Searching over the pressure for a target mean nearest-neighbour distance in K2TeOF4 (Cmcm)

At what pressure does the mean nearest-neighbour distance of K2TeOF4 (Cmcm) reach 2.1458 Å, to within 0.0050 Å? We answer this with calculations using PET-OMAD-S in UPET. The runs are restricted to 0, 5, 10 and 20 GPa, and no other settings can be used.

The first run, at 0 GPa, gives 2.2063 Å. Our value is too high. It is known that pressure usually brings the atoms closer together, so the search continues with 10 GPa. This gives 2.1453 Å. The target of 2.1458 Å is met within the tolerance, and the search ends here. An interpolation between the runs suggests that the value would be exactly 2.1458 Å at roughly 9.92 GPa.